# Adjusting biaxial strain in the (001) plane to reach a chosen minimum direct gap in NaHO (P2_1/m)

The aim of this search is to find the biaxial strain in the (001) plane at which the minimum direct gap of NaHO (P2_1/m) reaches 4.813 eV, within 0.008 eV. Each setting is checked by a calculation with HSE06 in the unnamed plane-wave code. A prior relaxation with PBEsol provided the crystal structures on which these calculations are based. Calculations are limited to a fixed set of settings, namely -2, -1, 0, +1 and +2 %.

The search begins at -1 %, where the calculation gives 4.895 eV. This is too high, and a single run does not show which way the setting should move, so a second run follows at -2 %. It gives 4.932 eV. From the last two points, a linear estimate places the target at roughly +1.2 %. The run at +1 %, the closest setting on offer, returns 4.813 eV. Since the result falls inside the tolerance, the search is complete after three runs.